Among 9 crystals of space group P2_1/m, one with a band gap of 3.524 eV, within 0.100 eV, is to be found. Candidates are calculated one at a time with r2SCAN in VASP. Prior to these calculations, all structures had been relaxed with PBEsol. Listed below is the mean atomic mass of each candidate, known beforehand.

```
candidate  mean atomic mass (u)
GeSnO4                     42.6
ZrTiSi2                    48.8
ZrHfS4                     66.3
ZnSnO2                     54.0
Ge2SiN4                    32.8
ZrTiO4                     33.8
TaNbO5                     50.6
Pb3TeSe2                  151.2
HfSiO4                     45.1
```

Previous results for crystals of space group P2_1/m indicate that a higher mean atomic mass mostly comes with a smaller band gap. Candidates were chosen with this in mind.

1. A first calculation, for TaNbO5, gives 2.538 eV.
2. Below target, so the next candidate has a lower mean atomic mass: Ge2SiN4 at 32.8 u, giving 3.497 eV.

The crystal sought has been found.